We look among 10 films with (11-20) faces for one with a surface energy of 0.28 J/m², to within 0.06 J/m². Each candidate is calculated separately with PET-OMat-S in UPET.

From earlier calculations, the mean nearest-neighbour distance of each candidate is already known:

| candidate | crystal structure | film | mean nearest-neighbour distance (Å) |
|---|---|---|---|
| AlAg(11-20) | R-3m | 10.2 Å | 2.765 |
| Na6SiTe(11-20) | P-6m2 | 13.3 Å | 3.011 |
| HfMoN2(11-20) | P-6m2 | 7.3 Å | 2.108 |
| CdSnP2(11-20) | P3m1 | 4.1 Å | 2.469 |
| AlCu(11-20) | R-3m | 5.6 Å | 2.510 |
| Al4CoRu(11-20) | R-3m | 6.1 Å | 2.428 |
| Al6CoCu2Ag(11-20) | P3m1 | 4.1 Å | 2.459 |
| Mg3ZnO4(11-20) | R-3m | 6.0 Å | 2.013 |
| ZnCdTeSe(11-20) | R3m | 4.3 Å | 2.517 |
| Cd2SeS(11-20) | R-3m | 5.9 Å | 2.731 |

We rely on a trend seen earlier for films with (11-20) faces: where the mean nearest-neighbour distance is larger, the surface energy is mostly lower. This helps decide which candidate comes next.

Starting with Mg3ZnO4(11-20), we obtain 1.86 J/m².

Too high. We move to a crystal with a larger mean nearest-neighbour distance, namely AlAg(11-20) (2.765 Å), which gives 0.84 J/m².

That is above the target, so the next candidate should have a larger mean nearest-neighbour distance: Na6SiTe(11-20), whose mean nearest-neighbour distance is 3.011 Å. It gives 0.25 J/m².

This is close enough to the target, and the search among the candidates ends here after three runs.